For 11 crystals of three elements, the task is to find one whose band gap equals 1.80 eV within 0.09 eV, by calculating the band gap of single candidates in VASP 6.6.1 with HSE06+D3(BJ). These calculations start from structures relaxed with a different method, PBE. The candidates and their previously known mean atomic masses are as follows.

```
candidate,mean atomic mass (u)
Si4PbC5 (R3m),38
Ba2ZnSb2 (Ibam),117
In3Sb2As (P3m1),110
InCuTe2 (P3m1),108
AlIn5Sb6 (P3m1),111
AlSb2As3 (P3m1),83
K2AgAs (Cmcm),65
MgSn5O6 (Cm),59
Al3GaS6 (R3),34
GaIn2P3 (I-4m2),65
Si2GeC3 (P3m1),27
```

In earlier results for crystals of three elements, the mean atomic mass and the band gap mostly move in opposite directions: a higher mean atomic mass goes with a smaller band gap. This trend is used in selecting the next candidate.

Starting with Al3GaS6, a value of 2.79 eV was obtained. To bring the value down, the search moved to a higher mean atomic mass: K2AgAs, with 65 u, gave 1.68 eV. Being below the target, the result points to a lower mean atomic mass. For MgSn5O6 (mean atomic mass 59 u), the calculation gave 1.83 eV. The value falls within the tolerance, so the search was stopped at this crystal.